This entry seeks, among 16 crystals that contain scandium, one with a formation energy of -3.03 eV/atom, within 0.10 eV/atom. The formation energy is calculated for one candidate at a time with PBE in VASP. Below, the mean nearest-neighbour distance of each candidate is given as found in earlier calculations.

```
candidate       structure  mean nearest-neighbour distance (Å)
ScAlO3                 Cm                               1.8786
Sc3Cu2Ru            P-3m1                               2.7752
Sc2Co3Ru3C2         P-4m2                               2.1213
Li3ScMo2As2O14        P-1                               1.8026
LaScAlBiO6             R3                               2.0514
Sc2InBN4             Cmmm                               2.0405
Sc3InN              Pm-3m                               2.4223
Y2Sc2AlN5            I4mm                               2.1602
ScGaGe           P6_3/mmc                               2.7463
Sc4In2BN7            Imm2                               2.0945
ScInS3           P6_3/mmc                               2.5579
ScInAsN              P3m1                               2.3053
Sc3GaO6                Cm                               2.0094
Sc4AlIn2N7            R3m                               2.2361
BaSc2SnO6              R3                               2.1301
Sc3GaInN5             R3m                               2.2416
```

Earlier results for crystals that contain scandium show that those with a larger mean nearest-neighbour distance mostly have a higher formation energy. This guides the choice among the candidates.

The search opens with Sc3InN, whose formation energy comes out as -1.12 eV/atom. Since the result exceeds the target, ScAlO3 follows, its mean nearest-neighbour distance being smaller at 1.8786 Å. The result is -3.14 eV/atom. A straight line through the last two results puts the target at a mean nearest-neighbour distance of about 1.9082 Å. Of the remaining candidates, Sc3GaO6 comes nearest (2.0094 Å) and gives -3.03 eV/atom. Here the crystal that was looked for is found, and no further candidates are needed.